Here, AM05 calculations in Quantum ESPRESSO locate the biaxial strain in the (001) plane that gives AlAs (zinc blende) a band gap of 1.23 eV to within 0.01 eV. Runs are possible at -3, -2, -1 and 0 % only.

The search begins at 0 %, which yields 1.41 eV. The first result, from a setting at the end of the range, lies above the target. The remaining settings all lie on one side, and the search picks -2 % from them. This run returns 1.23 eV. This meets the target of 1.23 eV within the tolerance, so no further run follows.